Calculations with PBE+D3(BJ) in GPAW 26.7.0 determine the biaxial strain in the (0001) plane that brings the effective electron mass of Ga4SeS3 (P3m1) to 0.160 mₑ within 0.004 mₑ. Of all settings, only -1.6, 0, +0.8 and +1.6 % can be used for runs.

The first run, at -1.6 %, gives 0.604 mₑ. With the value from the extreme setting too high, the search moves inward to 0 %, which gives 0.176 mₑ. The step helped but not enough. Continuing to +0.8 % gives 0.169 mₑ. The last two runs, joined by a straight line, put the target near +1.83 %. At +1.6 %, the closest setting available: 0.160 mₑ. The search is complete after four runs, as this result lies within tolerance.